Search over biaxial strain in the (0001) plane for a target density of Zr2Hf3Se7S3 (P3m1)

The aim is a density of 6.259 g/cm³ for Zr2Hf3Se7S3 (P3m1), within 0.010 g/cm³, and the biaxial strain in the (0001) plane needed for it is determined by calculation (r2SCAN+D3(BJ), the unnamed code). Only the settings -1.5, -0.75, 0, +0.75 and +1.5 % are available for the runs.

A first run was made at 0 %, giving 6.186 g/cm³. The value obtained so far is too low. Since stretching a crystal usually lowers its density, the next run is made with -1.5 %, which gives 6.337 g/cm³.

A straight line through the last two runs reaches the target at about -0.73 %. The nearest available setting, -0.75 %, was run next and gave 6.261 g/cm³. As the target is reached within the tolerance, the search is stopped. Three runs were made in all.